Target: a mean nearest-neighbour distance of 2.6870 Å for AlGaIn2Sb4 (Pm), within 0.0010 Å. To get there, the biaxial strain in the (100) plane is changed and each run is calculated in UPET 0.3.1 with PET-OMAD-S. The available settings are -1.6, -0.8, 0, +0.8 and +1.6 %, and no others can be run.

At +0.8 % the result is 2.6985 Å.

Current value too high. As stretching a crystal usually moves its atoms apart, −0.8 % is the setting to try now. It gives 2.6867 Å.

That is within the tolerance of the target, so the search stops here.

By interpolation, the 2.6870 Å mark falls near −0.759 %.